Question: which of 12 crystals that contain indium has a band gap of 2.1 eV, within 0.1 eV? We calculate the band gap with PBE+D4 in CP2K, one candidate at a time. The crystal structures were relaxed beforehand with PBEsol, a different method from the one used here.

The mean atomic mass of every candidate is already known:

| candidate | structure | mean atomic mass (u) |
|---|---|---|
| InCuO2 | P6_3/mmc | 52.6 |
| GaIn5P6 | P3m1 | 69.1 |
| GaInAsN | Pm | 68.4 |
| AlGaIn3As5 | Cm | 81.6 |
| InAg4 | P-6m2 | 109.3 |
| In4B2AsP5 | Cm | 59.2 |
| Ga3InAs4 | Cm | 78.0 |
| GaIn3C6N12 | R3 | 29.7 |
| GaIn2SbP2 | P3m1 | 80.5 |
| In2C3N6 | R-3c | 31.8 |
| GaIn2SbAs2 | P3m1 | 95.2 |
| AlIn3As2P2 | Fmm2 | 72.9 |

Earlier results for crystals that contain indium show that those with a higher mean atomic mass mostly have a smaller band gap. That guides the choice here.

The first crystal calculated is GaIn5P6. Result: 0.5 eV. The result is below the target, so we move to a lower mean atomic mass. GaIn3C6N12 has 29.7 u and gives 2.1 eV. That matches the target of 2.1 eV, so this crystal is the one, found after two runs.